The task was to find, by calculation with PBE in CP2K, the biaxial strain in the (001) plane at which SiGe2 (I4_1/amd) has a band gap of 0.30 eV within 0.02 eV. Keep in mind that we can run it at 0, +1, +2 and +3 %, and at no other setting.

The first run, at 0 %, gave 0.50 eV. Next comes +1 %, with a result of 0.43 eV. The reason for this choice is that the first run, at an end of the available settings, gave a value that was too high, which leaves only one side open. A linear estimate from the last two runs gives about +2.9 %. The next run was therefore at +3 %, the nearest available setting, with a result of 0.19 eV. Drawing a straight line through the last two results puts the target at roughly +2.1 %. The closest setting I could use was +2 %, and it gave 0.30 eV. That meets the target within the tolerance, so there was no need to go further. In all, the search used four runs.